I looked for the biaxial strain in the (110) plane at which LaMg (CsCl type) has a strain normal to the plane of -0.47 %, within 0.04 %. The runs used PBE in VASP. The calculations can only be done at -1, -0.5, +0.5 and +1 %, so those are the values to pick from.

I began with a run at -0.5 %. It came out at 0.23 %. The value is too high. From physics, a crystal that is stretched in a plane usually gets thinner across it. So the next run uses +1 %. The result is -0.44 %. This lies within the tolerance of the target. The search took two runs.